The question is at which thickness of a film with (10-10) faces the band gap of CdSe (wurtzite) reaches 1.08 eV, within 0.02 eV. Calculations with PBE+D4 in CP2K answer it. Calculations are available only at 7.5, 11.2, 14.9 and 18.7 Å, so the answer must be chosen from these settings.

In the first run, at 18.7 Å, the value obtained is 0.98 eV. A value below the target at the extreme first setting leaves only the settings on one side. Of these, 11.2 Å comes next and yields 1.21 eV. Since the runs at 11.2 Å and 18.7 Å bracket the target, 14.9 Å is tried next and gives 1.07 eV. This agrees with the target of 1.08 eV within the tolerance, so the search ends after three runs.